Finding the thickness of a film with (10-10) faces that gives CoPd (R-3m) the wanted surface energy

The question here is which thickness of a film with (10-10) faces gives CoPd (R-3m) a surface energy of 1.97 J/m², within 0.01 J/m², and we settled it with MEAM calculations in LAMMPS. The available runs are restricted to 3.8, 4.6, 5.3 and 6.1 Å, and intermediate settings were not computed.

The first run, at 3.8 Å, gives 1.90 J/m². With the first run at an extreme setting giving too low a value, there was only one way to go, and 5.3 Å was run next, giving 2.00 J/m². With the target between the values at 3.8 Å and 5.3 Å, we tried 4.6 Å, between the two, which yields 1.97 J/m². With this the target of 1.97 J/m² is met within the tolerance, and the search is complete.